Calculations with LDA in VASP were run for LaH2 (fluorite) to find the pressure giving a lattice parameter a of 5.491 Å, within 0.010 Å. Runs were limited to 0, 2.5, 5 and 10 GPa, and the answer was sought among these settings only.

The search began with a run at 10 GPa and a result of 5.348 Å. So far the value had been too low. It is established that pressure usually shortens the lattice parameters, so 5 GPa was chosen for the next run, and it gave 5.442 Å.

A straight line through the last two runs reached the target at about 2.4 GPa. The nearest available setting was 2.5 GPa, which gave 5.497 Å. With this result inside the tolerance, the search was complete after three runs.